## Identification of a crystal with a given minimum direct gap from among crystals of space group P-43m

Using rSCAN in GPAW, the minimum direct gap is calculated for one candidate after another, in order to find which of 8 crystals of space group P-43m reaches 1.54 eV within 0.07 eV.

Earlier calculations give the following values of volume per atom for the candidates.

| candidate | volume per atom (Å³) |
|---|---|
| NbCu3Te4 | 26.460 |
| Ga3AlN4 | 11.359 |
| In4As3P | 27.614 |
| TaCu3S4 | 20.777 |
| Si3C5 | 9.160 |
| Ga4As3P | 22.289 |
| Si3Ge5 | 21.744 |
| NbCu3Se4 | 22.735 |

The choice is guided by earlier results for crystals of space group P-43m: where the volume per atom is larger, the minimum direct gap mostly takes a smaller value.

The first candidate is In4As3P, whose minimum direct gap comes out as 0.29 eV. The result lies below the target. The next choice is therefore TaCu3S4, whose volume per atom of 20.777 Å³ is smaller. Its result is 2.53 eV. A straight line through the last two results puts the target at a volume per atom of about 23.799 Å³. Of the crystals left, NbCu3Se4 comes nearest, with 22.735 Å³. It gives 1.98 eV. As the value exceeds the target, the next candidate should have a larger volume per atom. This is NbCu3Te4, at 26.460 Å³, which gives 1.57 eV. This crystal is therefore the one sought, and the search ends.